At which pressure does the density of Al2SbP (R3m) come to 3.735 g/cm³, within 0.020 g/cm³? Calculations with PET-OMat-S in UPET 0.3.1 are used to answer this. Only the following settings can be computed: 0, 2, 4, 6 and 8 GPa.

The first run, at 0 GPa, gives 3.396 g/cm³. The next run uses 4 GPa and gives 3.603 g/cm³. It was chosen because the value so far is too low and pressure raises the density. The linear estimate from the last two runs is about 6.6 GPa. The closest setting that can be run is 6 GPa, and it gives 3.695 g/cm³. The last step went the right way but not far enough, so the next run is at 8 GPa. It gives 3.781 g/cm³. No setting meets the target. 6 GPa and 8 GPa are neighbouring settings whose results bracket 3.735 g/cm³, but neither lies within the tolerance. The closer one is 6 GPa, with 3.695 g/cm³. A straight line between the two results reaches 3.735 g/cm³ at about 6.9 GPa.